We want the band gap of Al7Ga2As6P3 (Cm) to be 1.11 eV, within 0.03 eV, and vary the strain along [100] under uniaxial stress to get there. The calculations use PBEsol in ABINIT 10.8.3. Only the following settings can be run: -4.5, -3, -1.5 and 0 %.

Starting at 0 %, the value comes out as 1.29 eV. First run: extreme setting, value too high. Only the settings on one side remain, so −3 % comes next. Result: 0.94 eV. A linear estimate through the two latest runs points to about −1.5 %. Taking the nearest setting, −1.5 %, we obtain 1.12 eV. This is within the tolerance, so the search stops here.